Selection of a candidate from crystals of space group P4/mmm that contain chlorine on the basis of volume per atom

This section describes a search among 13 crystals of space group P4/mmm that contain chlorine for a volume per atom of 21.03 Å³ (tolerance 1.00 Å³). Candidates were calculated sequentially with PBE in VASP.

For all candidates, the mean atomic mass is available beforehand, as listed below.

```
candidate,mean atomic mass (u)
WTe3Cl2,106
Nd3BeCl,95
Si5Cl,29
KCl,37
HoAuCl4,84
CdCl,74
Be3B2Cl3,19
CaCl,38
LaAl5Cl,44
TiH2Cl,21
B3N2Cl,16
SnBr4Cl,79
In5PtCl,115
```

Previous results for crystals of space group P4/mmm that contain chlorine show a general tendency for the volume per atom to be larger when the mean atomic mass is higher, and candidates were chosen with this in mind.

The first candidate is Be3B2Cl3, for which the volume per atom comes out at 16.03 Å³.

As the result falls short of the target, we turned to KCl, whose mean atomic mass is higher (37 u). The calculated value is 28.29 Å³.

The last two results, connected by a straight line, point to a mean atomic mass of around 26 u. Of those remaining, Si5Cl lies nearest at 29 u and yields 21.62 Å³.

The search thus ends with this crystal, whose value agrees with the target of 21.03 Å³ within the tolerance.